# Finding the thickness of a film with (11-20) faces that gives CdGeN2 (P3m1) its wanted ionisation energy

The task: find the thickness of a film with (11-20) faces that gives CdGeN2 (P3m1) an ionisation energy of 5.344 eV, within 0.020 eV. We use PBEsol in Quantum ESPRESSO 7.5. The available runs use 4.9, 6.6, 8.2 and 9.8 Å, and nothing lies in between.

At 9.8 Å, the first calculation yields 4.998 eV. The search starts at the end of the available range, but the value there is too low. As a result, every remaining candidate lies on one side, and 6.6 Å comes next. It yields 5.187 eV. The last step goes the right way but not far enough, so we move on to 4.9 Å. It gives 5.345 eV. The search ends after three runs, at 4.9 Å, where the value of 5.345 eV meets the target of 5.344 eV.